At which share of Pd replaced by Ag does the net spin moment per atom of Co5Pd2 (R-3m) come to 1.20 μB, to within 0.01 μB? Calculations with PBE in VASP 6.6.1 are used to find out. Permitted settings for the runs: 0, 25, 50, 75 and 100 %.

The search starts at 50 %, with a result of 1.26 μB. The value is too high, and the direction of change is not yet known, so a second run is made at 25 %, giving 1.28 μB. Reversing the direction, a run at 100 % gives 1.20 μB. This is within the tolerance, and the search ends.